LDA calculations in CP2K are used to identify, among 15 crystals that contain mercury, a crystal whose Fermi velocity equals 10.02 ×10⁵ m/s within 0.30 ×10⁵ m/s. One candidate is calculated at a time.

Below, the candidates are given with the mean nearest-neighbour distance known from earlier calculations.

<table>
<tr><th>candidate</th><th>structure</th><th>mean nearest-neighbour distance (Å)</th></tr>
<tr><td>LaTlHg2</td><td>Heusler</td><td>3.1920</td></tr>
<tr><td>Zn2InHg</td><td>F-43m</td><td>2.9251</td></tr>
<tr><td>HgSe</td><td>P6_3/mmc</td><td>2.6358</td></tr>
<tr><td>HgTe2C</td><td>R3m</td><td>2.3572</td></tr>
<tr><td>Zn2HgPb</td><td>F-43m</td><td>2.9851</td></tr>
<tr><td>Hg2Ge</td><td>antifluorite</td><td>2.8176</td></tr>
<tr><td>HgSnTeSe</td><td>P4/mmm</td><td>2.9318</td></tr>
<tr><td>HgTe</td><td>rock salt</td><td>2.9894</td></tr>
<tr><td>Zn2HgSn</td><td>F-43m</td><td>2.9438</td></tr>
<tr><td>CuHgTeS</td><td>P3m1</td><td>2.3557</td></tr>
<tr><td>HgGeSb2</td><td>R3m</td><td>2.6625</td></tr>
<tr><td>HgCdTe2</td><td>P4/mmm</td><td>2.9852</td></tr>
<tr><td>NiHgO2</td><td>R-3m</td><td>2.1148</td></tr>
<tr><td>HgPbBi2</td><td>P4/mmm</td><td>3.2897</td></tr>
<tr><td>Hg2SbBr</td><td>R3m</td><td>2.7575</td></tr>
</table>

Candidates are selected on the basis that, for crystals that contain mercury, earlier results mostly link a larger mean nearest-neighbour distance with a higher Fermi velocity.

The search begins with NiHgO2, for which a Fermi velocity of 3.13 ×10⁵ m/s is calculated.

Since this result is too low, a crystal with a larger mean nearest-neighbour distance is selected next: Hg2SbBr, with 2.7575 Å, which gives 4.09 ×10⁵ m/s.

The result lies below the target, and the next candidate is therefore HgPbBi2, whose mean nearest-neighbour distance is larger at 3.2897 Å. A value of 10.24 ×10⁵ m/s is obtained.

This result is within the tolerance, so this crystal was identified as the one sought.